I ask which of 12 crystals of 5 elements has a band gap of 3.75 eV, within 0.20 eV, and calculate the band gap for one candidate at a time with HSE06@PBE in GPAW 26.7.0. Before these calculations I relaxed the crystal structures with a different method, PBE.

Each candidate's mean atomic mass is given below. These values are known before the search starts.

\begin{tabular}{lr}
\hline
candidate & mean atomic mass (u) \\
\hline
CaLiLaHf3O9 (P3m1) & 58 \\
AlGa4Sb3AsP (P1) & 78 \\
BaSrH3NO6 (P-6) & 28 \\
Cs2HgPdI5Cl (Fmm2) & 124 \\
MgSnPb3Te2Se3 (Cm) & 126 \\
KNaTaNbO6 (Pmmm) & 43 \\
Zn3Al2GaTl3O12 (Cm) & 54 \\
AlGa3In2As3P3 (P1) & 65 \\
Mg2Zn2Ge3SnO12 (R3) & 35 \\
MgZn2CdTe3Se (Pm) & 91 \\
MgZnCdS2O (Cmc2\_1) & 47 \\
CsRbInAgCl6 (F-43m) & 65 \\
\hline
\end{tabular}

Earlier results for crystals of 5 elements show that those with a higher mean atomic mass mostly have a smaller band gap, and I use this to guide the choice.

1. The first candidate is BaSrH3NO6, and its band gap comes out as 4.84 eV.
2. Since the result lies above the target, I choose a candidate with a higher mean atomic mass. It is Zn3Al2GaTl3O12 (54 u), and the result is 2.20 eV.
3. The value falls short of the target. Next comes Mg2Zn2Ge3SnO12, with a lower mean atomic mass of 35 u, and it gives 4.15 eV.
4. Drawing a straight line through the two latest results, I expect the target at a mean atomic mass of roughly 39 u. Among those left, KNaTaNbO6, at 43 u, is nearest, and I obtain 3.66 eV.

So this is the crystal the search was meant to find.